### Screening crystals that contain zinc for a target minimum optical phonon frequency

This search looks for a crystal with a minimum optical phonon frequency of 23.0 cm⁻¹, within 3.0 cm⁻¹, among 9 crystals that contain zinc. Each candidate in turn gets a PBEsol calculation in VASP.

The following table gives the mean atomic mass of the candidates, known before the search.

| candidate | mean atomic mass (u) |
|---|---|
| ZnCdHgSe3 (Imm2) | 102.55 |
| Zn3CdO4 (R-3m) | 46.57 |
| ZnPbTeSe (R3m) | 119.79 |
| ZnCd7Se8 (P3m1) | 92.75 |
| Mg3ZnO4 (Pmmm) | 25.29 |
| Zn2TeSe (I-42d) | 84.33 |
| NaZnO4 (P2/m) | 25.39 |
| Zn3CdO4 (P-43m) | 46.57 |
| ZnSe (NiAs type) | 72.18 |

Earlier results for crystals that contain zinc show that those with a higher mean atomic mass mostly have a lower minimum optical phonon frequency. This guides the choice of the next candidate. The first candidate is Zn2TeSe, with a minimum optical phonon frequency of 59.4 cm⁻¹. Too high, so we turn to ZnCdHgSe3, whose mean atomic mass of 102.55 u is higher. It gives 27.6 cm⁻¹. The result lies above the target. We move to a higher mean atomic mass and take ZnPbTeSe (119.79 u), which yields 23.0 cm⁻¹. The search therefore ends with this crystal as the one sought.